Which shear strain between [1-100] and [11-20] gives GaS (P6_3/mmc) a band gap of 1.623 eV? We accept any result within 0.008 eV. To find out, we run SG4 calculations in VASP. Before these calculations, the structures were relaxed. The method used for that step was HSE06+D3. Only the following settings can be chosen for a run: 0, +1.12, +2.25 and +3.38 %.

The first run is at +3.38 %. It gives 1.527 eV. A result that is too low at the outermost setting leaves only one direction open. The subsequent run therefore used +1.12 %, for which the value was 1.627 eV. This value lies within the tolerance. The search ends after two runs. Interpolating between our results gives a more precise estimate. The value 1.623 eV would be reached at roughly +1.21 %.